The task was to find a crystal with an effective hole mass of 0.53 mₑ, within 0.10 mₑ, among 11 crystals that contain silicon. Calculations used PBEsol in GPAW, one crystal after another. The geometries came from an earlier relaxation with r2SCAN. Each candidate had a band gap from previous calculations. These values are listed below.

| candidate | structure | band gap (eV) |
|---|---|---|
| SiGeO4 | P2_1/c | 2.9 |
| Si5Ge7 | R3 | 0.3 |
| HfSiC2 | P6_3mc | 1.1 |
| ZnCu2SiSeS3 | Cm | 0.9 |
| CaCu2SiSeS3 | Cm | 1.4 |
| CaMgSi2P4 | I-4 | 1.2 |
| Mg3ZnSi2Sn2O12 | P1 | 2.2 |
| Be2SiSnP4 | I-4 | 0.9 |
| Si2GePbO8 | P3m1 | 1.4 |
| TiSiO4 | P-3m1 | 3.3 |
| MgCu2SiSe3S | Cm | 0.9 |

The choice followed earlier results for crystals that contain silicon. In these, the effective hole mass was mostly larger where the band gap was larger. We started with HfSiC2. It gave 0.40 mₑ. The value fell short, so we moved to a larger band gap. CaCu2SiSeS3, at 1.4 eV, gave 0.69 mₑ. We drew a straight line through the last two results. It reached the target at a band gap of about 1.2 eV. The closest remaining candidate was CaMgSi2P4 (1.2 eV). It gave 0.46 mₑ. That was within the tolerance, so this crystal was the one sought. No more crystals were tried.